Sought: a crystal among 12 crystals of space group Pm-3m that contain fluorine with a longitudinal speed of sound of 4.5 km/s, to within 0.1 km/s. Calculations use PBEsol in Quantum ESPRESSO, one candidate after another. The following values of mean nearest-neighbour distance for the candidates come from earlier calculations.

| candidate | mean nearest-neighbour distance (Å) |
|---|---|
| K4H3F | 2.7368 |
| Rb4ClF3 | 2.9752 |
| Ba3CdF8 | 2.4845 |
| Rb4Cl3F | 3.1944 |
| Na4IF3 | 2.7102 |
| CsLi3F4 | 2.5422 |
| RbK3F4 | 2.6917 |
| K3NaF4 | 2.5895 |
| K3TeF | 2.8227 |
| K3LiF4 | 2.5639 |
| KNa3F4 | 2.4373 |
| Cs3NaF4 | 2.8904 |

Within crystals of space group Pm-3m that contain fluorine, mean nearest-neighbour distance and longitudinal speed of sound mostly move in opposite directions in earlier results, with a larger mean nearest-neighbour distance giving a lower longitudinal speed of sound. This guides which candidate comes next.

Calculated first, K3LiF4 gives a longitudinal speed of sound of 5.1 km/s. That lies above the target. Choosing a larger mean nearest-neighbour distance leads to K4H3F, at 2.7368 Å, which gives 4.5 km/s. Its result matches the target of 4.5 km/s within the tolerance, and the search stops after two runs.